## Share of Ge replaced by Sn at which Si5Ge3 (Amm2) attains the wanted lattice parameter a

At which share of Ge replaced by Sn does the lattice parameter a of Si5Ge3 (Amm2) come to 3.9822 Å, within 0.0090 Å? This is answered by PBEsol calculations carried out in VASP 6.6.1. Runs are restricted to 0, 33.3, 66.7 and 100 %, and no other settings can be used.

Starting at 66.7 %, the result is 4.0368 Å. This is too high, and the direction is not yet known, so a second run is made at 33.3 %. It gives 3.9763 Å. This result lies within the tolerance of the target value, so no further runs were made. Interpolation between the runs places exactly 3.9822 Å at about 36.6 %.